**Biaxial strain in the (001) plane as a handle on the band gap of SrSe (rock salt)**

For SrSe (rock salt), we want the biaxial strain in the (001) plane that gives a band gap of 2.902 eV within 0.020 eV. Calculations with mBJ in VASP settle this. Before these calculations, all structures had been relaxed with PBEsol. Only the settings -3.6, -2.4, -1.2 and 0 % are available for runs.

Our first run is at -1.2 %. It yields 3.003 eV.

This is too high, and one run does not tell us which way to go. A second run at -2.4 % gives 2.935 eV.

The last step went the right way but not far enough, so we go further, to -3.6 %. It gives 2.857 eV.

The target of 2.902 eV lies between the results for -3.6 % and -2.4 %, which are neighbours among the available settings. Neither is within the tolerance, so the search ends without a match. -2.4 % comes closest, at 2.935 eV, and linear interpolation puts the target near -2.9 %.